### Adjusting strain along [1-100] under uniaxial stress to reach a target mean nearest-neighbour distance for GaIn3TeSe3 (P3m1)

Question: at which strain along [1-100] under uniaxial stress does the mean nearest-neighbour distance of GaIn3TeSe3 (P3m1) reach 2.635 Å, within 0.001 Å? Answered with PBE+D3(BJ) calculations in VASP. Calculations can be done at -3.6, -2.4, -1.2 and 0 % only.

Starting at -3.6 %, the result is 2.628 Å. So far the result is too low. Because stretching a crystal usually moves its atoms apart, the search moves to -1.2 %. The result there is 2.642 Å. Drawing a straight line through the last two results gives about -2.4 %. -2.4 % is the nearest setting and yields 2.635 Å. This meets the target within the tolerance, and no further runs are needed.